At which strain along [100] under uniaxial stress does the mean nearest-neighbour distance of WMo3Te8 (Imm2) come to 2.7230 Å, within 0.0008 Å? We settle this by calculations with rev-vdW-DF2 in VASP 6.6.1. Calculations are available only at the following settings: -2.25, -1.5, -0.75 and 0 %.

We begin at -1.5 % and obtain 2.7255 Å.

The value so far is too high. Since stretching a crystal usually moves its atoms apart, the next setting to try is -2.25 %, which gives 2.7213 Å. Between -2.25 % and -1.5 % the result passes through 2.7230 Å, but no available setting lies close enough to it. The best we can offer is -2.25 %, which gives 2.7213 Å. If the results change linearly between the two settings, the target would be met at about -1.95 %.